We ask at which biaxial strain in the (010) plane the density of Zn3HgS4 (Pm) reaches 5.101 g/cm³, within 0.004 g/cm³, and answer with Stillinger-Weber calculations in LAMMPS. Runs are available at 0, +1, +2 and +3 % and at no other setting.

The first run, at 0 %, gives 5.165 g/cm³. The value so far is too high. Since stretching a crystal usually lowers its density, the search moves to +1 %, which gives 5.126 g/cm³.

A straight line through the last two runs reaches the target at about +1.6 %. The nearest available setting, +2 %, gives 5.103 g/cm³. With this the search reaches 5.101 g/cm³ within the tolerance and stops.

We collect all runs in the following table, in the order in which they are made.

<table>
<tr><th>strain (%)</th><th>density (g/cm³)</th></tr>
<tr><td>0</td><td>5.165</td></tr>
<tr><td>1</td><td>5.126</td></tr>
<tr><td>2</td><td>5.103</td></tr>
</table>